To find the pressure that gives HfPbO3 (cubic perovskite) a lattice parameter a of 4.06 Å (within 0.01 Å), I ran a series of PBEsol calculations in GPAW. Runs can be set up at 0, 4, 8 and 16 GPa, but not at any setting other than these.

At 0 GPa the result is 4.12 Å. So far the result is too high, and because pressure usually shortens the lattice parameters, the search moves to 4 GPa. That run gives 4.10 Å.

The direction was right, but the step was too short. At 16 GPa the result is 4.02 Å. A linear estimate based on the last two runs suggests 10.0 GPa. The closest setting is 8 GPa, and the calculation there gives 4.07 Å. This result is close enough to 4.06 Å, and the search ends after four runs.